Biaxial strain in the (0001) plane needed for a target mean nearest-neighbour distance in Nb2V3Mo (R-3m)

Target: a mean nearest-neighbour distance of 2.638 Å for Nb2V3Mo (R-3m), within 0.002 Å. Setting varied: biaxial strain in the (0001) plane. Method: PBEsol in the unnamed plane-wave code. Values are available at -3, -2, -1 and 0 %. Other settings have no entries.

Run 1 is at 0 %. The result is 2.666 Å. So far the result is too high. We know that stretching a crystal usually moves its atoms apart. This points to -2 %, which gives 2.639 Å. The result is within the tolerance, so no further run is needed.